Which biaxial strain in the (100) plane sets the volume per atom of InAuSn3 (Cc) to a given value

Calculations with PET-MAD-S 1.6 in UPET 0.3.1 were used to find the biaxial strain in the (100) plane at which the volume per atom of InAuSn3 (Cc) is 25.085 Å³, within 0.010 Å³. The setting can only take the values -0.5, 0, +0.5 and +1 %.

I began at 0 % and got 25.189 Å³. The last value is too high, and stretching a crystal usually gives it more volume. The next setting is therefore -0.5 %, with a result of 25.090 Å³. That is within the tolerance of the target, so the search stops here after two runs.